The aim is to find the pressure at which the change in volume per atom of TiWO5 (I4mm) reaches −9.9 % within 0.6 %. Each run uses vdW-DF-cx in SIESTA. Only the settings 4, 8, 12 and 16 GPa are available for calculation.

Run 1 is at 4 GPa and gives −3.1 %. A value that is too high at the end of the range leaves only one direction open. This was the case for the first run. The next run used 12 GPa. The calculation gave −9.5 %. This result matches the target of −9.9 % within the tolerance. The search ends here, after two runs.